## The net spin moment per atom across films that contain arsenic and the search for a chosen value

Calculations with PBE in VASP are used to search 15 films that contain arsenic for one whose net spin moment per atom comes to 1.638 μB, allowing a deviation of 0.070 μB, with one candidate calculated at a time. For each of the candidates, the mean nearest-neighbour distance is known from previous calculations, as summarised in the table that follows.

| candidate | crystal structure | film | mean nearest-neighbour distance (Å) |
|---|---|---|---|
| BaCr2As2(101) | I4/mmm | 3.9 Å | 2.61 |
| Fe3Sb4As2(010) | – | 10 Å, As at the surface | 2.46 |
| Mn3Bi2As(10-10) | – | 11 Å, As at the surface | 2.74 |
| Fe2As(100) | P4/nmm | 5.5 Å | 2.44 |
| Mn2As(001) | P4/nmm | 19.0 Å | 2.46 |
| CoRhAs(010) | Pnma | 5.7 Å | 2.38 |
| MnNiAs2(11-20) | – | 7 Å, Mn at the surface | 2.42 |
| EuCd2As2(0001) | P-3m1 | 21.8 Å | 2.81 |
| Cr2SbAs(11-20) | P-6m2 | 7.6 Å | 2.54 |
| BaCo2As2(101) | I4/mmm | 7.6 Å | 2.48 |
| NaLiFe2As2(100) | – | 8 Å, Na at the surface | 2.44 |
| KFe2As2(101) | I4/mmm | 3.6 Å | 2.54 |
| BaMnCoAs2(100) | I-4m2 | 6.0 Å | 2.55 |
| CoAs(010) | Pnma | 7.0 Å | 2.29 |
| CaFe2AsP(101) | – | 7 Å, As at the surface | 2.36 |

For films that contain arsenic, earlier results indicate that a larger mean nearest-neighbour distance mostly comes with a larger net spin moment per atom. This relation is used to direct the search.

The first crystal calculated is Mn3Bi2As(10-10), which gives 1.792 μB.

Because the value exceeds the target, BaCr2As2(101) is tried next, since its mean nearest-neighbour distance of 2.61 Å is smaller. It returns 1.600 μB.

This crystal thus meets the target of 1.638 μB, which concludes the search.